I want to know at what biaxial strain in the (010) plane the density of states near the Fermi level of SrHfNi4Si4 (C2/m) comes to 0.622 states/eV per atom, within 0.005 states/eV per atom, and I determine this from PBEsol calculations run in GPAW. Runs are available only at -3, -1.5, 0, +1.5 and +3 %.

The first run, at -1.5 %, gives 0.610 states/eV per atom. The value is below the target. With only one point I cannot tell which way to move, so I ran a second calculation at +1.5 %, which gives 0.659 states/eV per atom. Since the target falls between the values at -1.5 % and +1.5 %, I chose 0 %, which lies between them, and got 0.635 states/eV per atom. No setting meets the target. The target of 0.622 states/eV per atom lies between the results for -1.5 % and 0 %, which are neighbours, but neither is within tolerance. The closest is -1.5 % with 0.610 states/eV per atom. A straight line between the two results reaches 0.622 states/eV per atom at about -0.8 %.